Task for Li2Te (antifluorite): tune the strain along [111] under uniaxial stress until the phonon-limited electron mobility at 300 K along the stress hits 119 cm²/(V s), within 1 cm²/(V s). All runs use PBEsol in Quantum ESPRESSO 7.5. Mobilities combine HSE06 bands (VASP) with GGA electron–phonon couplings (Quantum ESPRESSO). The setup allows runs at -1.2, 0, +1.2 and +2.4 % and at no other settings.

We begin with -1.2 %, which yields 128 cm²/(V s). At the extreme setting tried first, the value is too high, so only one direction is open. The next run takes +1.2 % and returns 119 cm²/(V s). That lies close enough to 119 cm²/(V s), and the search ends after two runs.